To find the shear strain between [11-20] and [0001] that gives Y2O3 (P-3m1) a maximum zone-centre phonon frequency without LO shift of 507.5 cm⁻¹ (within 0.6 cm⁻¹), I ran VASP 6.6.1 with PBEsol at several settings. Keep in mind that the settings are limited to 0, +1.5, +3 and +4.5 %.

The starting point was 0 %, which gave 504.5 cm⁻¹. My first run was at an end of the range. The value came out too low. That leaves settings on one side only, so I moved to +3 %. It gives 511.4 cm⁻¹.

A linear estimate from the last two runs puts the target near +1.3 %. I used +1.5 %, the closest setting available. The result was 507.7 cm⁻¹. This lies within the tolerance of the target. The search took three runs.

Below is each run I described, in the same order.

| strain (%) | max. phonon at Γ, no LO shift (cm⁻¹) |
|---|---|
| 0 | 504.5 |
| 3 | 511.4 |
| 1.5 | 507.7 |